# Looking through crystals that contain germanium for the band gap we are after

The goal is a band gap of 4.9 eV, within 0.1 eV. The candidates are 11 crystals that contain germanium. We compute them one by one using AM05 in Quantum ESPRESSO. One point on the geometry. The structures come from an earlier relaxation with PBEsol.

One thing is known in advance: the mean atomic mass. This table gives it for each candidate.

```
candidate    structure  mean atomic mass (u)
Co2Ni2SiGe3         Pm                  60.2
Si2Ge            I-4m2                  42.9
TiGeO4          Pmn2_1                  30.7
Si3GeO8             C2                  23.7
Ge4PbS5         I4/mmm                  65.8
Ti3Co3SiGe2      P-62m                  54.9
NiPtSiGe            Pm                  88.6
MgGeO3            C2/m                  29.0
GePb2O6             C2                  64.8
SiGeO4            Cmmm                  27.5
Ti2SiGe           Pmmm                  49.1
```

Earlier results for crystals that contain germanium show a trend. Those with a higher mean atomic mass mostly have a smaller band gap. We use this to guide the choice.

We start with Ge4PbS5. The result is 0.0 eV. The value is below the target. Next comes a crystal with a lower mean atomic mass: Si3GeO8, at 23.7 u. Its result is 4.8 eV. That result falls inside the tolerance. The search ends here with this crystal, after two runs.